Question: which of the 12 crystals that contain cobalt has a density of 8.1 g/cm³, within 0.1 g/cm³? I calculate the density with PBE in Quantum ESPRESSO 7.5, one candidate at a time.

The mean atomic mass of each candidate, known before the search:

```
candidate     structure  mean atomic mass (u)
CoNi2Cu           P-6m2                    60
MgZn2Cd2CoO6         Cm                    45
AlCoCu             P3m1                    50
CoAs               Pnma                    67
FeCoB              Ima2                    42
TiCoNiAg           P4mm                    68
CoPdRuSi6          P3m1                    48
Hf2CoPd         Heusler                   131
Fe2CoNi          P4/mmm                    57
ZrCo3B2          P6/mmm                    48
Fe3CoN              R3m                    48
Co2SiO4          spinel                    30
```

I go by a trend from earlier results for crystals that contain cobalt: the ones with a higher mean atomic mass mostly also have a higher density.

1. I begin with ZrCo3B2 and get 7.8 g/cm³.
2. Since the value is too low, I pick AlCoCu, whose mean atomic mass is higher at 50 u. Result: 6.7 g/cm³.
3. AlCoCu does not follow the guide: its result is further off. So mean atomic mass is not the only thing that matters, and I continue. Since the value is too low, I pick CoAs, whose mean atomic mass is higher at 67 u. Result: 8.2 g/cm³.

That is the one. I stop here.